Identification of a crystal with a given minimum direct gap from among crystals that contain zinc

Among 12 crystals that contain zinc, one is sought whose minimum direct gap equals 1.582 eV within 0.060 eV. The candidates are calculated one after the other with PBEsol in Quantum ESPRESSO. Earlier calculations provide the volume per atom for every candidate, as shown below.

| candidate | structure | volume per atom (Å³) |
|---|---|---|
| Mg2ZnO3 | I4/mmm | 9.49 |
| Zn6Te5S | P-4m2 | 26.33 |
| ZnGa4CdO8 | F-43m | 10.94 |
| ZnAl2S4 | spinel | 17.71 |
| Zn4Se3S | P-4m2 | 21.48 |
| ZnCd2S3 | I-4m2 | 22.80 |
| CaMgZnO3 | P3m1 | 13.52 |
| ZrZnN2 | P3m1 | 12.06 |
| MgZnCd2Te4 | P222_1 | 32.36 |
| Zn2SeS | P-4m2 | 20.69 |
| TiZnO3 | R-3c | 10.17 |
| ZnHgSeS | P3m1 | 23.72 |

Among crystals that contain zinc, the minimum direct gap has in earlier results mostly fallen as the volume per atom rises, and the search is guided accordingly.

The first crystal calculated is CaMgZnO3, with a result of 1.831 eV. The value is too high. Taking ZnAl2S4 next, whose volume per atom is 17.71 Å³ and thus larger, gives 2.389 eV. Against the rule of thumb, the result for ZnAl2S4 lies further from the target. Evidently the volume per atom does not account for everything, and the search goes on. As the value exceeds the target, the next candidate should have a larger volume per atom. This is ZnHgSeS, at 23.72 Å³, which gives 0.178 eV. The last two results, joined by a straight line, point to a volume per atom of about 19.90 Å³. The nearest candidate left is Zn2SeS (20.69 Å³), which gives 1.555 eV. This crystal therefore satisfies the condition, and the search ends after four runs.